This section determines the share of Se replaced by S required for SnSe2 (I-42d) to reach a density of 4.10 g/cm³ within 0.06 g/cm³. All runs were performed in the unnamed plane-wave code at the r2SCAN level. Runs can be carried out at 0, 25, 50, 75 and 100 % and at no other settings.

At 100 %, the first calculation yielded 3.50 g/cm³. The first run was made at the extreme end of the available settings, and its result was too low. Only settings on one side therefore remain, and 75 % was taken next. It gave 3.82 g/cm³. A straight line through the last two runs reaches the target at about 53 %. The nearest available setting, 50 %, gave 4.13 g/cm³. The target is thus reached at 50 %, with 4.13 g/cm³, after three runs.